# Biaxial strain in the (0001) plane required for a given volume per atom of AlB2 (P6/mmm)

The question is which biaxial strain in the (0001) plane brings the volume per atom of AlB2 (P6/mmm) to 7.78 Å³, within 0.03 Å³. It is answered by r2SCAN calculations carried out with GPAW. Runs are available at -4.5, -3, -1.5 and 0 % and at no intermediate or further settings.

The first run, at 0 %, gives 8.46 Å³. It is known that stretching a crystal usually gives it more volume. With the current value too high, this points to -3 % as the next setting. The run gave 8.01 Å³. A linear estimate based on the last two runs gives -4.5 %. This is rounded to the nearest available setting, -4.5 %, which gives 7.79 Å³. This is within the tolerance, so the search ends after three runs.

The table below records each of the runs described above in the sequence in which they were carried out.

```
strain (%)  volume per atom (Å³)
0                           8.46
-3                          8.01
-4.5                        7.79
```